The problem is to find which of 10 crystals that contain magnesium has an effective electron mass of 0.33 mₑ, within 0.01 mₑ. The effective electron mass is calculated with r2SCAN+D3(BJ)-ATM in the unnamed code, for one candidate at a time.

The band gap of each candidate is known from earlier calculations and is listed in the following table.

<table>
<tr><th>candidate</th><th>structure</th><th>band gap (eV)</th></tr>
<tr><td>MgZn2Cd3O6</td><td>P31m</td><td>0.769</td></tr>
<tr><td>SrMgO2</td><td>P4/mmm</td><td>2.625</td></tr>
<tr><td>Mg4Zn3O7</td><td>C2/m</td><td>3.012</td></tr>
<tr><td>Mg3ZnSiSnO8</td><td>R3m</td><td>3.054</td></tr>
<tr><td>MgCd3Se4</td><td>P-43m</td><td>1.606</td></tr>
<tr><td>MgCl2</td><td>R-3m</td><td>6.452</td></tr>
<tr><td>CaMg2ZnCd2S6</td><td>Cm</td><td>2.679</td></tr>
<tr><td>MgZn4O5</td><td>Imm2</td><td>1.574</td></tr>
<tr><td>MgZnSe2</td><td>Pmc2_1</td><td>2.555</td></tr>
<tr><td>MgZn3Cd2O6</td><td>P31m</td><td>1.142</td></tr>
</table>

The choice is guided by a tendency seen in earlier results for crystals that contain magnesium: a larger band gap mostly goes with a larger effective electron mass. The search starts at MgZn2Cd3O6, whose calculated effective electron mass is 0.17 mₑ. As the result is too low, we proceed to Mg3ZnSiSnO8, whose band gap of 3.054 eV is larger. The calculation gives 0.33 mₑ. This crystal is therefore the one sought, and the search ends here.